The aim here is to find the share of Cl replaced by Br that gives Cs2SnI3Cl3 (Fmm2) a volume per atom of 44.5 Å³, within 0.1 Å³. I ran the calculations with PBE in VASP. Runs can be done at 0, 33.3, 66.7 and 100 % and at no other setting.

The first run, at 0 %, gave 42.5 Å³. The first run, made at the limit of the available settings, produced a value that was too low. All remaining candidates therefore lay on one side of it, and of these I took 66.7 %, which gave 43.9 Å³. The last two runs put the target at about 95 % on a straight line. At 100 %, the nearest available setting, I got 44.5 Å³. Since this lies within the tolerance, no further runs were needed. The search took three runs in total.